This search uses PBEsol in VASP 6.6.1 to find out at which pressure the mean nearest-neighbour distance of ScGaN2 (R-3m) comes to 2.1432 Å, within 0.0020 Å. The available settings are limited to 0, 4, 8 and 16 GPa.

The search opens with a run at 8 GPa. The result is 2.1385 Å. The current value is too low. It is known that pressure usually brings the atoms closer together, so 4 GPa is the sensible next setting. It gives 2.1505 Å. This one has no exact answer. 4 GPa and 8 GPa sit next to each other and their results enclose 2.1432 Å, but both are outside the tolerance. 8 GPa gives the closest value, 2.1385 Å. Drawing a straight line between the two results, the target would be reached at around 6.4 GPa.